Finding the share of Al replaced by In that gives AlN (wurtzite) a chosen volume per atom

The aim here is to find the share of Al replaced by In at which the volume per atom of AlN (wurtzite) reaches 15.981 Å³, to within 0.300 Å³. This was done with calculations using MACE-MPA-0+D3(BJ) in MACE. In practice, runs were possible at the following settings and no others: 0, 16.7, 66.7, 83.3 and 100 %.

I started at 83.3 %, which gives 14.721 Å³. The result is too low, and a second point is needed to know which way to go. At 16.7 % the value is 11.164 Å³. Going the other way, to 100 %, gives 15.811 Å³. This lies close enough to the target of 15.981 Å³, and the search was therefore stopped after three runs.